We have been working through 10 crystals of space group R-3 that contain oxygen to find one with a volume per atom of 10.962 Å³, within 0.100 Å³, by calculating the volume per atom of each candidate in turn with MACE-MPA-0 in MACE 0.3.16. The table below gives the mean atomic mass of each candidate, which was known before the search began.

| candidate | mean atomic mass (u) |
|---|---|
| AlCuC2O6 | 21.05 |
| ZrHgB2O6 | 40.94 |
| SiGe3O8 | 31.16 |
| Cd4SiGeSn2O12 | 48.99 |
| BaTiO3 | 46.64 |
| GaCuC2O6 | 25.33 |
| Al3InO6 | 29.18 |
| InCuC2O6 | 29.84 |
| CaY2CrO6 | 36.59 |
| Na2MgC2O6 | 17.30 |

Among crystals of space group R-3 that contain oxygen, a higher mean atomic mass has generally gone together with a larger volume per atom in earlier results, so the search was steered accordingly.

1. A first calculation, for Al3InO6, yielded a volume per atom of 9.789 Å³.
2. Since the value lay below the target, the next candidate was ZrHgB2O6, which has a higher mean atomic mass of 40.94 u, and its calculation returned 11.858 Å³.
3. The last two results, joined by a straight line, suggest a mean atomic mass of about 35.85 u. The nearest remaining candidate is CaY2CrO6 (36.59 u), for which we found 13.061 Å³.
4. The calculation for CaY2CrO6 did not follow the rule of thumb and led away from the target, so the mean atomic mass cannot be the whole story. We pressed on with the remaining candidates. With the value above the target, we moved to InCuC2O6, whose mean atomic mass of 29.84 u is lower, and found 11.054 Å³.

The search therefore stopped with this crystal as the one being looked for.